This part of the data set records a search for the strain along [100] under uniaxial stress that brings the uniaxial stress of GaInN2 (Cm) to -2.95 GPa, to within 0.30 GPa, using calculations with PBE in CP2K 2026.2. Runs can be carried out at -1.6, -0.8, +0.8 and +1.6 % and at no other settings.

A first calculation at +0.8 % returns 1.50 GPa. The result up to here was too high. Given that more stretching needs more tensile stress, the appropriate next setting was -1.6 %, and it gave -3.02 GPa. This meets the target of -2.95 GPa within the tolerance, and the search stopped after two runs in total. If the runs are interpolated, exactly -2.95 GPa is expected at about -1.563 %.